At which strain along the line at right angles to a shortest lattice vector under uniaxial stress does the band gap of GeBiSbTe4 (single layer) come to 0.554 eV, within 0.020 eV? This was determined from PBE calculations in GPAW. Runs can only be performed at the following settings: 0, +1, +2 and +4 %.

A first calculation was made at 0 %, giving 0.850 eV.

+1 % was taken next, giving 0.785 eV. This follows because the first run, made at an extreme setting, was too high, so only settings on one side were left.

A straight line through the last two runs reaches the target at about +4.6 %. The nearest available setting is +4 %, which gives 0.544 eV.

This falls within the tolerance, so the search is complete after three runs.

For reference, the complete set of runs is given below, in the order in which they were performed.

<table>
<tr><th>strain (%)</th><th>band gap (eV)</th></tr>
<tr><td>0</td><td>0.850</td></tr>
<tr><td>1</td><td>0.785</td></tr>
<tr><td>4</td><td>0.544</td></tr>
</table>